This section searches 12 crystals of space group Cm for a crystal with a mean nearest-neighbour distance of 2.282 Å, allowing a deviation of 0.030 Å. Calculations with PBE in VASP are carried out for one candidate after another.

The following table gives the known mean atomic mass of every candidate.

```
candidate	mean atomic mass (u)
AlInO3	38
YGaN2	47
NaZrTiBiO6	47
AlGaIn3As2P3	68
Si7GeSn2	51
AlGaIn4AsP5	65
MgCd2HgTe4	120
LuScIn2N4	63
Zn3CdSeS3	60
BeCdSeS	58
GaIn5Sb4AsP	103
Al2In4As3N3	65
```

For crystals of space group Cm, earlier results show a general trend: where the mean atomic mass is higher, the mean nearest-neighbour distance is mostly larger. This trend guides the choice.

For the first candidate, GaIn5Sb4AsP, the calculated mean nearest-neighbour distance is 2.688 Å.

The result lies above the target, so the search turns to AlGaIn3As2P3, whose mean atomic mass of 68 u is lower. Its calculated value is 2.465 Å.

A linear estimate from the last two results suggests a mean atomic mass of roughly 39 u. The closest remaining candidate is AlInO3 (38 u), which yields 1.917 Å.

The last two results, joined by a straight line, indicate a mean atomic mass of about 58 u. The next candidate is therefore BeCdSeS, whose mean atomic mass of 58 u is closest, and the calculation gives 2.264 Å.

This is close enough to the target of 2.282 Å, and the search among the crystals ends here.